The band gap of Mg2AlGaIn2O8 (Pm) depends on the strain along [001] under uniaxial stress. Target: 2.086 eV, tolerance 0.007 eV. Each run is a PBE calculation in VASP. We can run at 0, +1, +2 and +3 % and at no other setting.

We begin at 0 % and get 2.162 eV. Run one was made at an extreme setting and came out too high. That leaves settings on one side only. +2 % is next, with a result of 2.100 eV. Still short of the target. We continue in the same direction to +3 % and get 2.067 eV. The search ends without a match. +2 % and +3 % are neighbours, and their results bracket 2.086 eV. Both miss the tolerance. The closest is +2 % at 2.100 eV. Linear interpolation puts the target near +2.4 %.